## The density of states near the Fermi level of crystals of space group P4/mmm: a screening study

Among 10 crystals of space group P4/mmm, a crystal with a density of states near the Fermi level of 0.58 states/eV per atom, within 0.06 states/eV per atom, is sought. Each candidate is calculated in turn with TPSS using VASP.

For each candidate, the mean nearest-neighbour distance from previous calculations is given in the table below.

| candidate | mean nearest-neighbour distance (Å) |
|---|---|
| ZrTaC2 | 2.285 |
| ZrTa | 2.903 |
| TaNbC2 | 2.245 |
| Ba2TaBiO6 | 2.264 |
| HfTaC2 | 2.270 |
| PdPt | 2.772 |
| TiTa | 2.778 |
| HfTa | 2.921 |
| Ti2TaMo3 | 2.744 |
| Li5HfAs2N | 2.251 |

The choice of candidates follows a trend seen in earlier results for crystals of space group P4/mmm, where a larger mean nearest-neighbour distance mostly goes with a higher density of states near the Fermi level.

First, HfTaC2 is calculated. Its density of states near the Fermi level is 0.27 states/eV per atom.

This is below the target, so the next candidate has a larger mean nearest-neighbour distance: ZrTaC2, with a mean nearest-neighbour distance of 2.285 Å. It gives 0.28 states/eV per atom.

Since the value falls short of the target, a crystal with a larger mean nearest-neighbour distance is chosen next. This is Ti2TaMo3, at 2.744 Å, which gives 1.53 states/eV per atom.

Outcome of the screening: no match. Expected range of mean nearest-neighbour distance, from the results and the search rule: 2.285 Å to 2.744 Å. Untried candidates in that range: none. Closest computed value: 0.28 states/eV per atom, for ZrTaC2.